# The formation energy across crystals of space group C2/m: finding a match to a target

We have 15 crystals of space group C2/m and want one with a formation energy of −1.9941 eV/atom, give or take 0.1000 eV/atom. The formation energy is obtained from MACE-MPA-0+D3(BJ) calculations in MACE, for one candidate after another. The candidates and their known mean atomic masses are as follows.

| candidate | mean atomic mass (u) |
|---|---|
| Sr2ZrHfO6 | 54.09 |
| ZrZnO3 | 40.92 |
| Ga2Se5 | 76.33 |
| ScZn2Al2InO8 | 33.75 |
| Sc4InN5 | 36.47 |
| NaLiCO3 | 14.99 |
| LiHf2BiO6 | 66.89 |
| Bi4Sb2Te9 | 148.52 |
| Cs2PbSe3 | 118.32 |
| Cd2As2O7 | 44.24 |
| Cs2GeSe3 | 95.89 |
| TaNO | 70.32 |
| Y2InN3 | 55.78 |
| La2LuAlO6 | 57.58 |
| Cs2SnSe3 | 103.57 |

The choice is guided by what earlier results show for crystals of space group C2/m, namely that a higher mean atomic mass mostly comes with a higher formation energy.

Our first choice is LiHf2BiO6. Its formation energy is −2.7478 eV/atom. That is too low, so next we take a crystal with a higher mean atomic mass: Cs2GeSe3, whose mean atomic mass is 95.89 u. It gives −0.9432 eV/atom. A linear estimate based on the last two results suggests a mean atomic mass of about 79.00 u. We therefore calculate Ga2Se5, whose mean atomic mass of 76.33 u is the nearest remaining, and find −0.4165 eV/atom. This is a step in the wrong direction: Ga2Se5 departs from the target despite the rule of thumb. So the mean atomic mass does not decide everything, and we carry on. To bring the value down, we pick TaNO, whose mean atomic mass of 70.32 u is lower. This yields −2.0381 eV/atom. The search is therefore over: this crystal meets the requirement.